I looked for a minimum direct gap of 1.50 eV, within 0.10 eV, among 9 crystals of two elements. Each candidate was calculated in turn, using rSCAN in GPAW. The structures were relaxed first, with PBE. These calculations used them as they were. The table lists the mean atomic mass of each candidate. These values were known beforehand.

| candidate | structure | mean atomic mass (u) |
|---|---|---|
| SiC | zinc blende | 20.0 |
| SiGe | zinc blende | 50.4 |
| SnS2 | Fd-3m | 60.9 |
| SiGe7 | P3m1 | 67.1 |
| SnO2 | P3_221 | 50.2 |
| ScN | rock salt | 29.5 |
| SiO2 | P6_222 | 20.0 |
| ZrO2 | fluorite | 41.1 |
| ZnTe | wurtzite | 96.5 |

The choice follows a trend seen for crystals of two elements: where the mean atomic mass is higher, the minimum direct gap is mostly smaller.

The first candidate was SnO2. Its minimum direct gap came out at 2.37 eV.

That is too high, so I picked a crystal with a higher mean atomic mass: SnS2, at 60.9 u. It gave 1.54 eV.

This one fits, so I stopped here.